For SiC (zinc blende), we searched for the shear strain between [110] and [001] that brings the band gap to 1.896 eV, allowing a deviation of 0.006 eV, using TASK as implemented in GPAW. Structural relaxation was carried out separately, with r2SCAN, ahead of these calculations. Runs are available at 0, +0.75, +1.5 and +2.25 % and at no other settings.

Beginning at 0 %, we find 1.978 eV.

Because the first run was already at a limit of the range and came out too high, the remaining choices all fall on one side. +1.5 % was next in line and produced 1.895 eV.

The result falls within the tolerance, so this setting is the one we keep.

An interpolation between the runs places a value of exactly 1.896 eV at roughly +1.482 %.